Target: a lattice parameter b of 15.64 Å for Al2Ga4P5N (C2), within 0.01 Å. The setting varied is share of Ga replaced by Ge, and each run is carried out with PBEsol in the unnamed code. The workflow supports runs at the following settings only: 0, 8.33, 12.5 and 25 %.

The first run, at 12.5 %, gives 15.61 Å.

Too low. A single run cannot indicate the direction of change, so we try 25 % next, which gives 15.57 Å.

Drawing a straight line through the two most recent points suggests about 3.1 %. The closest setting that can be used is 0 %, yielding 15.68 Å.

A straight line through the last two runs reaches the target at about 9.1 %. The nearest available setting is 8.33 %, which gives 15.64 Å.

With this value inside the tolerance, the workflow finishes.